Pressure as a control parameter for the lattice parameter a of GdZn (CsCl type)

It is to be determined at which pressure the lattice parameter a of GdZn (CsCl type) reaches 3.519 Å, within 0.001 Å. This is answered by calculations with PBEsol in VASP 6.6.1. Calculations can be performed only at 0, 0.5, 1 and 1.5 GPa.

At 0 GPa, a value of 3.538 Å is obtained in the first run. So far the result is too high. It is known that pressure usually shortens the lattice parameters. The search is therefore moved to 1 GPa, and 3.519 Å is obtained. This is within the tolerance around the target of 3.519 Å, and the search is ended after two runs.